Solving for biaxial strain in the (0001) plane: the electron–phonon coupling constant of Zn (hcp)

Which biaxial strain in the (0001) plane yields an electron–phonon coupling constant of 0.461 (within 0.007) for Zn (hcp)? We answer with PBEsol calculations in the unnamed code. Runs are possible at -1, 0, +1 and +2 %, and at no other setting.

We start at 0 % and obtain 0.551.

The result lies above the target. To find the direction, we run at +2 %, which yields 0.463.

The result meets the target 0.461 within the tolerance, and we stop here after two runs.